Candidates with a given bulk modulus from crystals that contain titanium

The target is a bulk modulus of 243.3 GPa, with a tolerance of 7.0 GPa, among 12 crystals that contain titanium. Each candidate is calculated in turn with PET-MAD-S 1.6 in UPET.

Earlier calculations give the formation energy for every candidate, as listed here.

\begin{tabular}{lrr}
\hline
candidate & structure & formation energy (eV/atom) \\
\hline
TiWN & P3m1 & -0.86 \\
TiTaSi2 & R-3m & -0.31 \\
HfTi8 & Amm2 & 0.01 \\
TiNbCN & Cm & -1.26 \\
HfTiSi4 & F222 & -0.48 \\
ZrTiSiGe & Pm & -0.79 \\
HfTiN2 & R3m & -1.66 \\
TiWSn4 & Fdd2 & 0.04 \\
TiTa2NbC4 & C2/m & -0.84 \\
TiGeC2 & P6\_3mc & 0.06 \\
TiGe & P6\_3/mmc & -0.16 \\
MgTiB4 & Immm & -0.62 \\
\hline
\end{tabular}

Earlier results for crystals that contain titanium show that those with a higher formation energy mostly have a lower bulk modulus. This guides the choice of candidates.

1. For HfTi8, the first candidate, the result is 103.8 GPa.
2. Too low. The search turns to TiNbCN, whose formation energy of -1.26 eV/atom is lower, and finds 252.7 GPa.
3. With the result too high, TiWN follows, having a higher formation energy of -0.86 eV/atom. It gives 270.5 GPa.
4. This does not fit the rule of thumb: the result for TiWN is further from the target, showing that formation energy alone does not settle it. The search continues. Since the value is above the target, a candidate with a higher formation energy is chosen: MgTiB4, at -0.62 eV/atom. Its result is 151.4 GPa.
5. A linear estimate from the last two results gives a formation energy of about -0.81 eV/atom. With -0.79 eV/atom, ZrTiSiGe is the closest of the remaining crystals, and it yields 125.7 GPa.
6. The result for ZrTiSiGe moved away from the target, against the rule of thumb, so formation energy is not all that counts. The search goes on. With the result too low, TiTa2NbC4 follows, having a lower formation energy of -0.84 eV/atom. It gives 245.3 GPa.

This crystal is the one that was looked for, found after six runs.